The task is to find the thickness of a film with (10-10) faces at which the mean nearest-neighbour distance of BeO (wurtzite) reaches 1.586 Å, to within 0.005 Å. Calculations with PBEsol in Quantum ESPRESSO are used to answer it. The settings that can be calculated are 4.7, 9.3, 14 and 18.7 Å. Values in between cannot be run.

A first calculation at 14 Å yields 1.606 Å. Too high, and the direction is not yet known, so a second point was taken at 4.7 Å, giving 1.517 Å.

The results at 4.7 Å and 14 Å straddle the target. A run at 9.3 Å, in between, gives 1.586 Å. The result is within tolerance of the target of 1.586 Å, and the search closes here.

A complete record of the runs, in order of execution, is given in the table below.

```
thickness (Å)  mean nearest-neighbour distance (Å)
14                                           1.606
4.7                                          1.517
9.3                                          1.586
```